**Finding the biaxial strain in the (100) plane for a target volume per atom in HfTa2Ge6 (C222)**

Target: a volume per atom of 16.199 Å³ ± 0.040 Å³ for HfTa2Ge6 (C222), by adjusting the biaxial strain in the (100) plane. Calculations: r2SCAN, GPAW. The calculations can be run at -3, -2, -1 and 0 % and at no other settings.

The search begins at 0 %, with a result of 16.463 Å³.

Stretching a crystal usually gives it more volume. With the value so far too high, the search continues at -2 %, which yields 15.955 Å³.

A straight line through the two latest runs hits the target near -1.0 %, so the next run is at -1 %. It gives 16.205 Å³.

This is within tolerance: -1 % gives 16.205 Å³ against a target of 16.199 Å³, after three runs.

The table below lists all runs described above, in the order in which they were made.

| strain (%) | volume per atom (Å³) |
|---|---|
| 0 | 16.463 |
| -2 | 15.955 |
| -1 | 16.205 |